For B6AsN5 (Cm), the lattice parameter b should come to 2.6589 Å, within 0.0020 Å. Calculations with PBEsol in VASP determine the pressure needed. Calculations are available only at the following settings: 0, 4, 8 and 12 GPa.

Starting at 0 GPa, the run gives 2.6828 Å. The value so far is too high. Since pressure usually shortens the lattice parameters, the next run moves to 8 GPa, which gives 2.6598 Å. Here the result meets the tolerance, and the search ends.